The question here is simple: which pressure gives Al4C3 (R-3m) an entropy at 298 K of 12.09 J/(K·mol of atoms), to within 0.09 J/(K·mol of atoms)? We answer it step by step with PET-OMAD-S calculations in UPET. Runs are possible at 0, 5, 10, 15 and 20 GPa, and at no other settings in between or beyond these.

We begin at 0 GPa, which gives 13.10 J/(K·mol of atoms).
Our first run sat at one end of the range of settings, and the value it gave was too high. The only way forward is towards the other end, so we try 10 GPa next and obtain 12.10 J/(K·mol of atoms).
That is close enough to the target of 12.09 J/(K·mol of atoms), and we can stop.